For ZnCd5Te6 (P31m), we look for the biaxial strain in the (0001) plane that gives a strain normal to the plane of 1.498 %, to within 0.100 %. Each run is an r2SCAN calculation in VASP. Only the settings -2, -1, +1 and +2 % are open to calculation, and no values in between can be tried.

At -1 %, the starting point, the result is 0.772 %. So far the value is too low. Physics gives a clear hint here: a crystal that is stretched in a plane usually gets thinner across it. Following that hint, we move to -2 % and obtain 1.522 %. This meets the tolerance, and no further runs are needed. For exactly 1.498 %, interpolation between the runs suggests a setting of about -1.97 %.